**Finding the biaxial strain in the (001) plane that gives In4NiAg (I422) a chosen volume per atom**

We look for the biaxial strain in the (001) plane at which the volume per atom of In4NiAg (I422) reaches 20.962 Å³ within 0.020 Å³, and answer this with PBE calculations in the unnamed code. The available settings are -0.5, 0, +0.5 and +1 %, and no others.

The first run, at +1 %, gives 21.276 Å³.

The current result is too high. It is known that stretching a crystal usually gives it more volume. The search accordingly steps to +0.5 %, where the value becomes 21.150 Å³.

We move further in the same direction, to 0 %, since the last step falls short. This yields 21.042 Å³.

From a linear estimate through the last two runs, the target lies at about -0.37 %. The closest setting we can use is -0.5 %, which gives 20.961 Å³.

With this value inside the tolerance, no further run is needed.